### Data on Ni3Sn4 (C2/m): mean nearest-neighbour distance versus pressure

Calculations with PBEsol in VASP 6.6.1 were used to determine at which pressure the mean nearest-neighbour distance of Ni3Sn4 (C2/m) comes to 2.5157 Å, within 0.0050 Å. Runs are available at 0, 5, 10, 15 and 20 GPa and at no other settings, which means the setting in question can only be one of these.

The initial run is made at 0 GPa and gives 2.5704 Å. It is known that pressure usually brings the atoms closer together. With the current value too high, this pointed the search toward 5 GPa, and the run there gave 2.5390 Å. From a straight line through the last two runs, the target should be reached at about 8.7 GPa. The next run is therefore made at 10 GPa, the nearest setting available, and gives 2.5127 Å. The run at 10 GPa, with 2.5127 Å, meets the target of 2.5157 Å, and the search ends after three runs.